Calculations with PET-OMAD-S in UPET 0.3.1 are used to find which of 14 crystals that contain nitrogen has a formation energy of -0.3476 eV/atom to within 0.0600 eV/atom, treating one candidate at a time. The volume per atom of each candidate is known from earlier calculations and is listed below.

\begin{tabular}{lrr}
\hline
candidate & structure & volume per atom (Å³) \\
\hline
HfGe5N8 & Pm & 13.065 \\
SiGeSn4N8 & Pm & 14.748 \\
Al3In3As2N4 & P3m1 & 16.691 \\
Ga3PN2 & Imm2 & 13.843 \\
Hf5C2N3 & R-3m & 11.727 \\
ZrSi2N4 & Imma & 10.094 \\
RbAu3IN & P3m1 & 28.918 \\
Sc3Al2GaN6 & Cm & 12.421 \\
ZrTi3N4 & Pm-3m & 10.019 \\
ZrNb2N3 & P-3m1 & 10.883 \\
NbN & WC type & 10.668 \\
YAlIn2N4 & I-4m2 & 12.143 \\
TiSiN & I-4m2 & 10.995 \\
AlB3As2N2 & P3m1 & 11.076 \\
\hline
\end{tabular}

The choice of the next candidate is guided by earlier results for crystals that contain nitrogen, in which a larger volume per atom is mostly accompanied by a higher formation energy.

For Hf5C2N3, the first candidate, the result is -1.6361 eV/atom. The result lies below the target. Moving to a larger volume per atom, the next candidate is Al3In3As2N4 (16.691 Å³), which gives -0.2712 eV/atom. On a linear estimate from the last two results, the target corresponds to a volume per atom of about 16.413 Å³. The nearest remaining candidate is SiGeSn4N8, with 14.748 Å³. It gives -0.0487 eV/atom. The result for SiGeSn4N8 moved away from the target, contrary to the rule of thumb, which shows that the volume per atom is not the only factor. The search continues. To bring the result down, a candidate with a smaller volume per atom is needed. The next calculation is for Sc3Al2GaN6, with a volume per atom of 12.421 Å³, and gives -1.4080 eV/atom. A straight line through the last two results puts the target at a volume per atom of about 14.236 Å³. Of the remaining candidates, Ga3PN2 comes closest (13.843 Å³), and it gives -0.3911 eV/atom. With this result inside the tolerance, the search identifies this crystal as the one sought.